# Searching films that contain hafnium for a target density of states near the Fermi level

Among 16 films that contain hafnium, we want one whose density of states near the Fermi level is 1.346 states/eV per atom, within 0.040 states/eV per atom. The density of states near the Fermi level is calculated for each candidate in turn, with PBE in GPAW 26.7.0.

We already have the mean nearest-neighbour distance of every candidate from earlier calculations. The table sums it up.

\begin{tabular}{lrrr}
\hline
candidate & crystal structure & film & mean nearest-neighbour distance (Å) \\
\hline
HfTiMo2Si4(100) & – & 8 Å, Hf at the surface & 2.465 \\
HfC(001) & rock salt & 7.0 Å & 2.279 \\
HfTiSiC(010) & Pmc2\_1 & 9.6 Å & 2.245 \\
Hf4InAg(100) & C2/m & 11.6 Å & 2.992 \\
HfTi4N5(001) & Immm & 15.3 Å & 2.086 \\
HfTiSi2(010) & Pmc2\_1 & 10.3 Å & 2.520 \\
Hf2NiRu(110) & Heusler & 9.1 Å & 2.693 \\
HfRu(110) & – & 9 Å, Hf at the surface & 2.740 \\
HfMoP2(010) & Imm2 & 6.8 Å & 2.506 \\
HfTaNbC3(110) & I4mm & 4.5 Å & 2.184 \\
HfVGe(001) & I4/mmm & 14.4 Å & 2.654 \\
Zr3Hf2Fe(11-20) & – & 10 Å, Fe at the surface & 2.742 \\
HfTiSi2Ge2(100) & C2 & 6.6 Å & 2.627 \\
HfSi2(100) & Fddd & 3.8 Å & 2.534 \\
HfNbCN(110) & P4/mmm & 4.5 Å & 2.159 \\
ScHf3(0001) & P6\_3/mmc & 10.1 Å & 2.998 \\
\hline
\end{tabular}

Earlier results for films that contain hafnium show that a larger mean nearest-neighbour distance mostly goes with a higher density of states near the Fermi level. We use that to guide the choice.

The first candidate is HfTiMo2Si4(100), and its density of states near the Fermi level comes out at 0.618 states/eV per atom. Since the value is too low, we try ScHf3(0001), which has a larger mean nearest-neighbour distance of 2.998 Å. Result: 1.334 states/eV per atom. This crystal fits the requirement, which wraps up the search after two runs.